# Finding a target maximum gap near the Fermi level among bismuth-doped crystals

To find, among 9 bismuth-doped crystals, the one with a maximum gap near the Fermi level of 0.74 eV, within 0.02 eV, I calculated the candidates one by one using r2SCAN+rVV10 in VASP.

The following table gives the distance to the site's neighbours of all the candidates, as found in earlier calculations.

| candidate | crystal structure | defect | mean distance to neighbours (Å) |
|---|---|---|---|
| Ge2Sn2Te3Se | Pm | Bi-doped, cell of 32 atoms | 3.29 |
| TiSn2S6 | C2/m | Bi-doped, cell of 27 atoms | 2.69 |
| Mo4Te5Se3 | Pm | Bi-doped, cell of 24 atoms | 2.87 |
| GeSnTeS | R3m | Bi-doped, cell of 28 atoms | 3.03 |
| GeSb4Te7 | P-3m1 | Bi-doped, cell of 48 atoms | 3.13 |
| SnSb2Te4 | R-3m | Bi-doped, cell of 28 atoms | 3.16 |
| PtS2 | CdI2 type | Bi-doped, cell of 27 atoms | 2.68 |
| Hf2TiS6 | C2/m | Bi-doped, cell of 36 atoms | 2.74 |
| GeSb2Te4 | R3m | Bi-doped, cell of 28 atoms | 3.12 |

For bismuth-doped crystals, earlier results show the distance to the site's neighbours and maximum gap near the Fermi level mostly move in opposite directions: where the distance to the site's neighbours is larger, the maximum gap near the Fermi level is mostly smaller. That guided the choice. To begin with I took Bi-doped Ge2Sn2Te3Se, which gave 0.30 eV. To bring the value up, the next candidate needed a smaller distance to the site's neighbours, so I took Bi-doped GeSnTeS (3.03 Å), which gave 0.45 eV. The value fell short, so I went on to Bi-doped Hf2TiS6, whose distance to the site's neighbours of 2.74 Å is smaller. It came out at 0.96 eV. A straight line through the last two results puts the target at a distance to the site's neighbours of about 2.87 Å. Of the crystals left, Bi-doped Mo4Te5Se3 comes nearest, at 2.87 Å, and it gave 0.81 eV. No match turned up. Based on the rule behind the search and on what we have so far, the distance to the site's neighbours of the crystal we are after ought to lie between 2.87 Å and 3.03 Å. The untried candidates all fall outside that range, so the search stops here, with Bi-doped Mo4Te5Se3 at 0.81 eV as the closest result.